Searching crystals that contain silver for a target bulk modulus

The aim is to find, among 12 crystals that contain silver, one with a bulk modulus of 50.6 GPa to within 6.0 GPa. Each candidate was calculated in turn with PET-OMat-S in UPET. The formation energy of each candidate is already known from earlier calculations:

| candidate | formation energy (eV/atom) |
|---|---|
| ScAg (CsCl type) | -0.28 |
| GaCu4Ag2Sn (Amm2) | 0.01 |
| La2AgAuSb4 (P-4m2) | -0.76 |
| CuAg2Ir3 (P3m1) | 0.20 |
| LiZn3Ag4 (Im-3m) | -0.13 |
| ZnCuAgSiTe4 (I-4) | -0.17 |
| CuAgAuSn (Pmmm) | 0.01 |
| TiAgRu2 (I-4m2) | 0.07 |
| LiAl2AgTe4 (I-4) | -0.55 |
| Cd3CoAgAu3 (P4mm) | 0.03 |
| Cd2Cu3AgSn2Se8 (C2) | -0.36 |
| CuAgPdSn (P2_1) | -0.18 |

For crystals that contain silver, earlier results show that a higher formation energy mostly goes with a higher bulk modulus. The choice of candidate follows this.

The search starts with Cd3CoAgAu3, giving 96.9 GPa. The result is above the target, so we moved to CuAgPdSn, whose formation energy is lower at -0.18 eV/atom. It gives 105.6 GPa. The result for CuAgPdSn moved away from the target, against the rule of thumb, so the formation energy is not all that counts. The search continues. Since the result is above the target, I picked a crystal with a lower formation energy, LiAl2AgTe4 with -0.55 eV/atom, and got 34.0 GPa. The last two results, taken on a straight line, point to a formation energy near -0.46 eV/atom. Next is Cd2Cu3AgSn2Se8, closest at -0.36 eV/atom. It gives 50.2 GPa. That identifies the crystal sought, and no further candidates are needed.